Finding the biaxial strain in the (0001) plane that gives AlB2PN2 (P3m1) a target density

At what biaxial strain in the (0001) plane does AlB2PN2 (P3m1) reach a density of 3.227 g/cm³, to within 0.008 g/cm³? To find out, we run r2SCAN calculations in VASP at several settings. You can choose from -3, -2, -1 and 0 %. Other settings cannot be run.

We start at 0 % and get 3.115 g/cm³. Running −1 % next gives 3.169 g/cm³. This setting was chosen because the value was too low and stretching a crystal usually lowers its density. Drawing a straight line through the last two points puts the target near −2.1 %. We run at −2 %, the closest setting we can use, and get 3.223 g/cm³. That is close enough to 3.227 g/cm³, and the search ends after three runs.